**Adjusting the pressure to reach a wanted birefringence in LiZnPS4 (I-4)**

The birefringence of LiZnPS4 (I-4) depends on the pressure. We look for the pressure at which it equals 0.031, within 0.001. All runs use PBE in the unnamed code. The allowed settings are 0, 0.5, 1 and 2 GPa, and no others.

We begin at 0 GPa. The result is 0.035. The first setting lies at the end of the range. Its value is too high. So the search continues on the one side that is left, with 1 GPa. This gives 0.027. A linear estimate from the last two runs gives about 0.50 GPa. The nearest setting we can use is 0.5 GPa. There the value is 0.031. This is within the tolerance. The search ends here.